### Setting the density of states near the Fermi level of PtWS4 (P-6m2) by varying the biaxial strain in the (0001) plane

Using PBE+D3(BJ) in VASP 6.6.1, we search for the biaxial strain in the (0001) plane at which the density of states near the Fermi level of PtWS4 (P-6m2) equals 0.50 states/eV per atom, give or take 0.01 states/eV per atom. Calculations are available only at -2, -1, 0, +1 and +2 %, so the answer has to be one of these settings.

The first run, at +2 %, gives 0.48 states/eV per atom.

Too low at the outermost setting: the remaining candidates all lie on one side. Moving to +1 %, we obtain 0.50 states/eV per atom. We have thus reached 0.50 states/eV per atom within the tolerance, and the search finishes here.